### Finding a crystal with a target effective hole mass among crystals that contain sulfur

Which of the 13 crystals that contain sulfur has an effective hole mass within 0.020 mₑ of 0.272 mₑ? I calculated the candidates in turn with PBE+D3(BJ), using ABINIT 10.8.3.

Listed here is the minimum direct gap of each candidate, as obtained in earlier calculations.

| candidate | structure | minimum direct gap (eV) |
|---|---|---|
| BeS | wurtzite | 5.2 |
| SnSeS | P-3m1 | 1.1 |
| Al4TeSe2S | P3m1 | 1.2 |
| In8Te2Se3S3 | Pm | 0.4 |
| Al4Te2SeS | Cm | 1.2 |
| AlInS3 | Cm | 1.9 |
| BiSbTe2S | R3m | 0.5 |
| Ga4TeSe2S | P3m1 | 0.3 |
| SiSnS4 | P2/m | 1.1 |
| Ga4Te2SeS | Cm | 0.5 |
| CdSiCS | P3m1 | 0.7 |
| Al3Ga5S8 | P3m1 | 2.0 |
| Al4Se3S | P3m1 | 2.2 |

As a guide, earlier results for crystals that contain sulfur suggest that a larger minimum direct gap usually goes with a larger effective hole mass, and candidates are chosen on that basis.

1. For the first candidate, SiSnS4, the effective hole mass comes out as 0.632 mₑ.
2. The value is too high. Moving to a smaller minimum direct gap, the next candidate was Ga4TeSe2S, with 0.3 eV, and it gave 0.259 mₑ.

The result agrees with 0.272 mₑ, which identifies this crystal as the one sought.